The question here is which of 9 crystals of two elements reaches a density of 7.5 g/cm³, give or take 0.3 g/cm³. We calculated the density one candidate at a time, using r2SCAN in GPAW 26.7.0.

We already have the mean atomic mass for all candidates. It is given in the following table.

| candidate | mean atomic mass (u) |
|---|---|
| MgPt (P2_13) | 109.69 |
| MgAl2 (I4/mmm) | 26.09 |
| LaGa2 (Imma) | 92.79 |
| Ge5C3 (P-43m) | 49.90 |
| YPt3 (Cu3Au type) | 168.54 |
| Ca3Ga (Fm-3m) | 47.49 |
| NaBr (rock salt) | 51.45 |
| Cu2Si (P4/nmm) | 51.73 |
| HfF2 (I4/mmm) | 72.16 |

To pick candidates, we used a trend from earlier results for crystals of two elements. There, a higher mean atomic mass mostly comes with a higher density.

The first candidate is HfF2, and its density comes out as 9.7 g/cm³.

This is higher than we want, so we went to Ge5C3, whose mean atomic mass of 49.90 u is lower. We get 5.8 g/cm³.

From a straight line through the last two results, the target lies at a mean atomic mass of about 59.60 u. The nearest candidate left is Cu2Si, with 51.73 u, giving 6.7 g/cm³.

So the search stops here. To reach the target of 7.5 g/cm³, the mean atomic mass would need to lie between 51.73 u and 72.16 u, judging from our results and the rule behind the search. None of the untried candidates has a mean atomic mass in that window. The nearest result came from Cu2Si, at 6.7 g/cm³.